At which pressure does the lattice parameter b of Cd4TeSeS2 (Pm) come to 4.2447 Å, within 0.0030 Å? I used Stillinger-Weber calculations in LAMMPS to find out. The answer has to come from runs at 0, 0.5, 1, 1.5 and 2 GPa, as I cannot run at any other setting.

The first run, at 0 GPa, gives 4.2599 Å.

So far the value is too high. Since pressure usually shortens the lattice parameters, I moved to 0.5 GPa, which gives 4.2459 Å. The result meets the target of 4.2447 Å within the tolerance, so the search ends after two runs.